Target: a change in volume per atom of -14.1 % for MgSnPbBr6 (P312), within 0.5 %. The pressure is varied in LDA runs with SIESTA. Runs are possible only at 2, 4, 6 and 8 GPa.

At 4 GPa, the first run gives -8.4 %. The result is too high. To find the direction, a second run is made at 8 GPa, which gives -14.3 %. That is close enough to the target of -14.1 %, and the search stops after two runs. An interpolation between runs gives about 7.86 GPa for exactly -14.1 %.